The aim is to find, among 11 crystals of three elements, one with a formation energy of −0.9107 eV/atom within 0.0500 eV/atom. Candidates are calculated one at a time with MACE-MPA-0+D3(BJ) in MACE. Values of volume per atom from prior calculations are available for all candidates:

| candidate | structure | volume per atom (Å³) |
|---|---|---|
| GaAgSe2 | I-42d | 24.661 |
| Ga3AsP2 | I-4m2 | 21.090 |
| Hg2PbI6 | R3m | 37.191 |
| TaAlO4 | I-4m2 | 11.608 |
| La3Sc2N5 | C2/m | 15.243 |
| La2AsN | Imma | 23.211 |
| Ga2HgTe4 | I-4 | 31.698 |
| NaAgO | I4/mmm | 17.381 |
| TiNiCl6 | R3 | 22.890 |
| BiSbTe3 | C2/m | 32.823 |
| Sn3Se2S4 | P-1 | 23.228 |

For crystals of three elements, previous results indicate that the formation energy is mostly higher where the volume per atom is larger. Candidates are chosen accordingly.

First, Sn3Se2S4 is calculated, giving −0.5085 eV/atom. As the value is above the target, Ga3AsP2 is tried next, having a smaller volume per atom (21.090 Å³). It yields −0.3774 eV/atom. The result for Ga3AsP2 moved away from the target, contrary to the rule of thumb. The volume per atom therefore does not decide the matter alone. The search continues. Since the result is too high, La3Sc2N5 is chosen next for its smaller volume per atom of 15.243 Å³. The result is −1.5860 eV/atom. From a straight line through the last two points, a volume per atom of about 18.510 Å³ is expected to meet the target. NaAgO comes closest at 17.381 Å³ and gives −0.9046 eV/atom. This crystal is the one sought, and the search ends here.